Which of 15 crystals that contain aluminium has a longitudinal speed of sound of 4.47 km/s, within 0.10 km/s? We calculate the longitudinal speed of sound with PBEsol in VASP 6.6.1, one candidate at a time. Before we start, it helps to look at the volume per atom of each candidate, which is known from earlier calculations.

\begin{tabular}{lr}
\hline
candidate & volume per atom (Å³) \\
\hline
AlInCu2O4 (R-3m) & 11.764 \\
AlIn2Sb2P (I-4m2) & 29.581 \\
AlGaIn2As3P (Pmm2) & 24.664 \\
Al3P2N (I-4m2) & 16.433 \\
LiAl3As2Se2 (P-4m2) & 22.887 \\
YScAl2N4 (P-42m) & 13.073 \\
AlGa4Sb2As3 (R3m) & 25.159 \\
Al4As2PN (R3m) & 18.921 \\
Al2CoRu (Heusler) & 12.277 \\
AlIn2Si3C3N3 (P31m) & 11.791 \\
Al3In (Cmmm) & 18.660 \\
ScAlIn2N4 (P2/m) & 11.210 \\
NbAlFe2 (Heusler) & 12.498 \\
LaAlSi (I4\_1md) & 22.228 \\
BaAl2 (cubic Laves) & 24.639 \\
\hline
\end{tabular}

For crystals that contain aluminium, earlier results suggest that a larger volume per atom usually goes with a lower longitudinal speed of sound. This helps us decide which candidate to try.

First up is LaAlSi, for which we obtain 5.82 km/s.

We are above the target, so we go to AlIn2Sb2P, whose volume per atom of 29.581 Å³ is larger. This gives 4.21 km/s.

We are below the target, so we go to AlGa4Sb2As3, whose volume per atom of 25.159 Å³ is smaller. This gives 4.54 km/s.

We are now close enough to the target of 4.47 km/s, and this crystal is the one we wanted.